The aim of this series of runs is to find the biaxial strain in the (0001) plane at which the in-plane stress of W4SeS7 (P3m1) reaches -1.129 GPa, within 0.200 GPa. Each run is a GFN1-xTB calculation in tblite 0.8.0. Because runs are possible only at -1, -0.5, +0.5 and +1 %, any setting outside this list lies beyond what the data set can address.

The search begins at +1 %, where the result is 2.267 GPa. The result up to here was too high. Given that more stretching needs more tensile stress, the appropriate next setting was -0.5 %, and it gave -1.179 GPa. This meets the target of -1.129 GPa within the tolerance, and the search stopped after two runs in total. Between the runs, exactly -1.129 GPa would correspond to about -0.478 %, as estimated by interpolation.